At which pressure does the density of CrW3O12 (Cm) reach 6.580 g/cm³, within 0.030 g/cm³? I answer this question with rev-vdW-DF2 calculations in CP2K. The settings at which I am able to carry out runs are 0, 5, 10, 15 and 20 GPa.

A run at 0 GPa comes first, and it yields 6.043 g/cm³.

My result is too low at this point. Since pressure raises the density, the next setting should be 10 GPa. It gives 6.410 g/cm³.

A straight line through the last two runs reaches the target at about 14.6 GPa. The nearest setting available is 15 GPa, which gives 6.560 g/cm³.

This is within the tolerance, so the search ends here.